Which biaxial strain in the (0001) plane gives Pb3Se2S (P-3m1) a mean nearest-neighbour distance of 2.987 Å, within 0.001 Å? Runs with PBEsol in GPAW 26.7.0 settle the question. Calculations are available only at the following settings: -1.5, -0.75, 0, +0.75 and +1.5 %.

A first run is made at -0.75 %. It gives 2.993 Å. It is known that stretching a crystal usually moves its atoms apart. As the value is too high, the search moves to -1.5 % and obtains 2.987 Å. The result meets the target of 2.987 Å within the tolerance, so no further run is needed. The search took two runs.